I want to find the pressure at which ZnPt (P4/mmm) has a lattice parameter a of 2.837 Å, to within 0.002 Å. The runs use PBE in VASP 6.6.1. Runs are possible only at the following settings: 0, 3, 6, 9 and 12 GPa.

The run at 0 GPa comes out at 2.875 Å.

The value so far is too high. Since pressure usually shortens the lattice parameters, the next run moves to 6 GPa, which gives 2.850 Å.

A straight line through the last two runs reaches the target at about 9.1 GPa. The nearest available setting is 9 GPa, which gives 2.838 Å.

The target of 2.837 Å is now met within the tolerance, so the search ends after three runs.

The runs described so far are listed below in the order in which they were done.

```
pressure (GPa)	a (Å)
0	2.875
6	2.850
9	2.838
```